## Searching crystals of three elements for a chosen volume per atom

Which of 11 crystals of three elements has a volume per atom of 17.463 Å³, within 0.300 Å³? We calculated the volume per atom one candidate at a time with r2SCAN+rVV10 in VASP. For each candidate the mean atomic mass was known beforehand, as the table shows.

| candidate | structure | mean atomic mass (u) |
|---|---|---|
| NiIrRu2 | P-6m2 | 113 |
| Sb2TeSe2 | R3m | 106 |
| CoNi2Si6 | I4/mmm | 38 |
| Ti2Se2C | I4/mmm | 53 |
| CoNi4Si10 | I4/mmm | 38 |
| B2PN | C2/m | 17 |
| Ag2ClF | P4/mmm | 68 |
| GeSnO2 | Pmn2_1 | 56 |
| La2MgO4 | I4/mmm | 52 |
| Ni2IrSi6 | I4/mmm | 53 |
| IrTeO | P3m1 | 112 |

In earlier results for crystals of three elements, the volume per atom was mostly larger where the mean atomic mass was higher. The search uses this as a guide. For B2PN, the first candidate, the volume per atom is 12.359 Å³. This is too low, so we turned to a crystal with a higher mean atomic mass: La2MgO4, whose mean atomic mass is 52 u, gives 13.402 Å³. As this falls short of the target, we moved to Ag2ClF, a crystal with a higher mean atomic mass (68 u), which gives 17.656 Å³. The result falls within the tolerance, so this is the crystal the search was looking for.